Search for the biaxial strain in the (0001) plane at which TaFeP2I2 (P-6m2) reaches a target density of states near the Fermi level

Runs with PBE+D3(BJ) in GPAW determine at which biaxial strain in the (0001) plane the density of states near the Fermi level of TaFeP2I2 (P-6m2) comes to 0.67 states/eV per atom, within 0.01 states/eV per atom. The available settings are limited to -1.6, -0.8, 0, +0.8 and +1.6 %.

At +0.8 % the result is 0.64 states/eV per atom. Too low. With one run the direction is unknown, so a second run is made at -0.8 %: 0.57 states/eV per atom. By a straight line through the last two runs, the target lies near +1.49 %. At +1.6 %, the nearest available setting, the result is 0.67 states/eV per atom. That is close enough to the target, so the search stops here.